### AlB3N4 (Pmm2): finding the pressure that gives the wanted volume per atom

Here we look for a pressure that brings the volume per atom of AlB3N4 (Pmm2) to 9.597 Å³. The tolerance is 0.040 Å³. The runs use CHGNet 0.3.0+D3(BJ) in the chgnet package. Pick from 0, 1, 2, 3 and 4 GPa. Those are the only settings we can run.

The first try is at 0 GPa, and it gives 9.891 Å³. The last value was too high. Since pressure lowers the volume per atom, the right move is toward 1 GPa. The result there is 9.619 Å³. Good, that is within the tolerance. No more runs are needed.